Calculations with r2SCAN in Quantum ESPRESSO are used to identify which of 12 crystals that contain potassium has a band gap of 1.60 eV, to within 0.10 eV. They are done one candidate at a time. The calculations use structures that had previously been relaxed with PBEsol.

The candidates and their known mean atomic mass are as follows.

```
candidate         structure  mean atomic mass (u)
KLaTi2O6              I-42m                 36.97
KClO3                   R3m                 24.51
KNbO3                  P4mm                 36.00
KAgBr2               P4/mmm                 76.69
KLiNb2O6                 R3                 32.78
K2SrC2O6               R-3m                 25.98
K2S3                 Cmc2_1                 34.88
KNaZrN2               P-4m2                 36.27
CsKHCl                 P4mm                 52.12
KCuH2O2                  C2                 22.78
KZnF3      cubic perovskite                 32.29
KCu3S2                 C2/m                 48.98
```

For crystals that contain potassium, earlier results indicate that a higher mean atomic mass mostly goes with a smaller band gap, and the choice of candidates is guided by this.

Starting with KZnF3, the band gap is found to be 4.86 eV.

Too high. We move to a higher mean atomic mass and take KAgBr2, whose mean atomic mass is 76.69 u. The result is 1.58 eV.

KAgBr2 meets the target with 1.58 eV.